Which of 12 crystals that contain nitrogen reaches an effective hole mass of 0.228 mₑ, within 0.030 mₑ? Candidates are calculated one after another with LDA in VASP.

The minimum direct gap of each candidate is known from earlier calculations and is listed below.

| candidate | minimum direct gap (eV) |
|---|---|
| B4PN3 (P-6m2) | 0.3 |
| ScGa2N3 (I-4m2) | 2.4 |
| Y6InBN8 (C2/m) | 0.9 |
| CdGeN2 (R-3m) | 1.2 |
| YAl4GaN6 (P3m1) | 2.6 |
| Ga3AlN4 (Pm) | 2.6 |
| Y2Sc4InN7 (Cm) | 0.9 |
| KLi2BN2 (I4/mmm) | 3.9 |
| Cs2Zn3SeN2 (P6/mmm) | 0.6 |
| AlIn3N4 (Cm) | 0.5 |
| ScAl2GaN4 (P3m1) | 2.9 |
| ScAl2InN4 (P3m1) | 1.7 |

Earlier results for crystals that contain nitrogen show that those with a larger minimum direct gap mostly have a larger effective hole mass. This guides the choice of the next candidate. First run: Ga3AlN4, giving 0.601 mₑ. CdGeN2 follows, chosen for its smaller minimum direct gap of 1.2 eV. Result: 0.586 mₑ. To bring the value down, AlIn3N4 (minimum direct gap 0.5 eV, so smaller) is tried: 0.227 mₑ. That meets the target within the tolerance. This crystal is the one sought, and the search ends here.